Consider SiGeO4 (P2_1/c). Calculations with MACE-MPA-0 in MACE are used to find the thickness of a film with (010) faces at which its mean nearest-neighbour distance equals 1.7764 Å, to within 0.0008 Å. The setting cannot be varied freely here, because results can be obtained at 4.4, 6.6, 8.7 and 10.9 Å and at no other values.

We begin at 10.9 Å and obtain 1.7824 Å.

The first run sat at the very edge of the available settings, and its value came out too high. That leaves only one direction in which to move, so the next run uses 6.6 Å. The result is 1.7767 Å. This falls within the tolerance, and with it the search ends after two runs in all.